The question here is at which biaxial strain in the (0001) plane the density of ZnS (P6_3mc) comes to 4.13 g/cm³, to within 0.01 g/cm³. Calculations with PET-OMat-S+D3(BJ) in UPET 0.3.1 are used to find it. For this question, results are available only for 0, +0.5, +1 and +1.5 %.

Our starting point is 0 %. There the result is 4.16 g/cm³.

We know that stretching a crystal usually lowers its density. With the current value too high, this points to +0.5 % as the next setting, and the run there gives 4.13 g/cm³. The result is within the tolerance of the target value, so no further runs are needed. In total the search took two runs.